Calculations with r2SCAN in VASP 6.6.1 are used to find which of 10 crystals that contain magnesium has a volume per atom of 19.4 Å³. Candidates are taken one by one, and a deviation of up to 0.7 Å³ is accepted. The known mean atomic masses of the candidates are listed below.

\begin{tabular}{lr}
\hline
candidate & mean atomic mass (u) \\
\hline
CaMgTe4 (P2\_1/c) & 95.80 \\
Mg3SiO (Pm-3m) & 23.40 \\
MgSb2O6 (P-42\_1m) & 40.42 \\
SrMgHfTiO6 (F-43m) & 43.43 \\
Mg2TeS (P4/mmm) & 52.07 \\
Mg3AsP (Pmm2) & 35.76 \\
MgGeSbAs (P-4) & 73.40 \\
MgSiO3 (Cm) & 20.08 \\
MgZn4CdO6 (P2/m) & 41.19 \\
Mg2SiGeSn2O10 (Cm) & 34.17 \\
\hline
\end{tabular}

For crystals that contain magnesium, earlier results show that the volume per atom is mostly larger where the mean atomic mass is higher. This helps in choosing which candidate to try.

For a start, Mg2SiGeSn2O10 is taken. Its volume per atom is 11.5 Å³. The result is below the target. A crystal with a higher mean atomic mass is next, Mg2TeS at 52.07 u, and it gives 22.2 Å³. The last two results, on a straight line, point to a mean atomic mass of about 47.39 u. Among those left, SrMgHfTiO6 is closest with 43.43 u. Its result is 12.5 Å³. The search ends without a match. Based on the results so far and the rule that guided the search, the wanted crystal should have a mean atomic mass between 43.43 u and 52.07 u. None of the untried candidates falls in that range. The closest result was that of Mg2TeS, at 22.2 Å³.